At what strain along [001] under uniaxial stress does PbGeO3 (cubic perovskite) have a transverse strain of 0.63 %, to within 0.06 %? I find out with calculations in VASP 6.6.1, using SCAN. I can only run calculations at the following settings: -2, -1, +1 and +2 %.

I start at +2 % and obtain −0.58 %. I next try +1 %, because the current value is too low and a crystal that is stretched in one direction usually shrinks across it. The run gives −0.30 %. The linear estimate through the last two points is −2.3 %. Taking the nearest available setting, −2 %, I obtain 0.63 %. The result falls inside the tolerance, and I stop the search at this point.